This study identifies, by calculation, the pressure required for the lattice parameter a of Nb3P (I-42m) to equal 10.1990 Å within 0.0200 Å. All runs use PBEsol as implemented in the unnamed code. The search is restricted to the discrete settings 0, 5, 10 and 20 GPa.

The search begins at 5 GPa, where the value is 10.1049 Å. The present value is too low. Because pressure usually shortens the lattice parameters, the appropriate next setting is 0 GPa, and this yields 10.1898 Å. Agreement with 10.1990 Å is thus achieved within the tolerance, concluding the search after two runs.